# CuPd (CsCl type): adjusting pressure to reach a set lattice parameter a

At what pressure does CuPd (CsCl type) have a lattice parameter a of 3.0001 Å, within 0.0060 Å? CHGNet 0.3.0 runs in the chgnet package are used to find out. At 0, 5, 10 and 20 GPa a run is possible, and at no other setting.

The first run, at 0 GPa, gives 3.0143 Å.

Current value: too high. It is known that pressure usually shortens the lattice parameters. Accordingly, 10 GPa comes next and gives 2.9550 Å.

Results at 0 GPa and 10 GPa bracket the target. The next run is at 5 GPa, in between, giving 2.9832 Å.

With 0 GPa and 5 GPa adjacent and the target of 3.0001 Å between their results, the search can go no further. Each misses the tolerance. The closer one is 0 GPa, giving 3.0143 Å. A line through both results meets the target at about 2.3 GPa.